A wanted density of states near the Fermi level within a set of films that contain tungsten

Which of these 12 films that contain tungsten has a density of states near the Fermi level of 0.91 states/eV per atom, within 0.02 states/eV per atom? We calculate the density of states near the Fermi level with PBE in the unnamed code, one candidate at a time.

For each candidate, the mean nearest-neighbour distance is known from previous calculations. We list these values first.

```
candidate         crystal structure                     film  mean nearest-neighbour distance (Å)
TaW2(10-10)               CdI2 type                    3.9 Å                                 2.51
CoWP(001)                      Pnma                   10.1 Å                                 2.26
RuW2Mo4(001)                      –  10 Å, Ru at the surface                                 2.62
Nb2WCN2(11-20)                 P3m1                    5.9 Å                                 2.10
Ru3W3Se2O10(100)                  –  10 Å, Se at the surface                                 2.00
Ti3WC4(11-20)                  R-3m                    7.7 Å                                 2.08
NbWMo2(010)                    Cmm2                    6.8 Å                                 2.72
TaWSi2Ge2(100)                 C2/m                   16.4 Å                                 2.65
TiW2(010)                      Cmmm                   13.5 Å                                 2.70
CuWSi(0001)                       –   9 Å, Cu at the surface                                 2.52
W2MoSi4Ge2(110)                Imm2                    9.3 Å                                 2.55
TaWN2(100)                     Imm2                    4.4 Å                                 2.10
```

Earlier results for films that contain tungsten suggest a trend: a larger mean nearest-neighbour distance usually comes with a higher density of states near the Fermi level. The choice of candidates follows this trend.

The first candidate is W2MoSi4Ge2(110), and its density of states near the Fermi level comes out as 0.49 states/eV per atom.

Since we are below the target, we move to a larger mean nearest-neighbour distance. The candidate is NbWMo2(010) (2.72 Å), and it gives 1.02 states/eV per atom.

The linear estimate gives a mean nearest-neighbour distance of about 2.68 Å. The nearest candidate left is TiW2(010), whose mean nearest-neighbour distance is 2.70 Å, and its result is 1.06 states/eV per atom.

This is a reminder that mean nearest-neighbour distance is only a guide. The result for TiW2(010) went the wrong way, and the search goes on. To bring the result down, we pick a crystal with a smaller mean nearest-neighbour distance, namely RuW2Mo4(001) at 2.62 Å. The calculation gives 0.92 states/eV per atom.

This crystal meets the target of 0.91 states/eV per atom within the tolerance, so it is the one we were looking for. The search took four runs.